## Finding the biaxial strain in the (001) plane that gives ScHf2Nb (Pmm2) a chosen mean nearest-neighbour distance

The biaxial strain in the (001) plane is adjusted until the mean nearest-neighbour distance of ScHf2Nb (Pmm2) lies within 0.0040 Å of 2.9488 Å. Each run uses PBEsol as implemented in ABINIT 10.8.3. The calculations are available only at the following settings: -3, -2, -1 and 0 %.

A first calculation is made at 0 %. It yields 3.0095 Å. The value obtained so far was too high. It is known that stretching a crystal usually moves its atoms apart. The next run therefore used -1 %, on the side this points to. It gave 2.9780 Å. The last two runs suggest, by a linear estimate, a setting of about -1.9 %. The closest available one is -2 %. It gives 2.9488 Å. The result meets the target of 2.9488 Å within the tolerance. No further run is needed, and the search ends after three runs.